To find a crystal among 16 crystals that contain cadmium whose minimum direct gap is 1.154 eV, within 0.200 eV, we run HSE06@PBE calculations in GPAW 26.7.0 for one candidate at a time. All structures were first relaxed with PBE and then used as they were.

The candidates and their known mean atomic mass are these:

```
candidate,structure,mean atomic mass (u)
Zn2Cd3HgSe6,P3m1,95
K6CdTe4,P6_3mc,78
CaZnCdS3,P3m1,52
MgZnCdO3,Cm,42
MgCd3O4,P-43m,53
Zn3CdTe3S,Pm,90
MgAl4CdO8,F-43m,27
Cd2PbF6,I4/mmm,61
K2CdSe2O6,R-3m,40
Ba3Ta2CdO9,P-3m1,69
CdSnF4,R-3m,51
Cd8Te3Se2S3,Pm,96
MgZn3Cd2O6,R3,45
Li2CdSiS4,I-4,35
MgCdPb2O4,Pm,77
Zn2Cd4Te3Se3,Cm,100
```

For crystals that contain cadmium, a higher mean atomic mass mostly goes with a smaller minimum direct gap, as earlier results show. We use this to choose among the candidates.

The search opens with Zn3CdTe3S, whose minimum direct gap is 1.511 eV.

The result is too high. Following the rule of thumb, we pick Cd8Te3Se2S3, which has a higher mean atomic mass of 96 u, and obtain 1.095 eV.

That settles the search: this crystal is the one that was looked for.